The question here is at which strain along [100] under uniaxial stress the uniaxial stress of SrO2 (I4/mmm) reaches 3.08 GPa, within 0.30 GPa. It is answered with LDA calculations in SIESTA. For this question the available runs cover -2, -1, +1 and +2 % only.

The search begins at +1 %, where the result is 1.57 GPa. So far the result is too low. It is known that more stretching needs more tensile stress, so +2 % is the natural next step, and it gives 3.09 GPa. With this the result falls inside the tolerance, so no further runs are needed.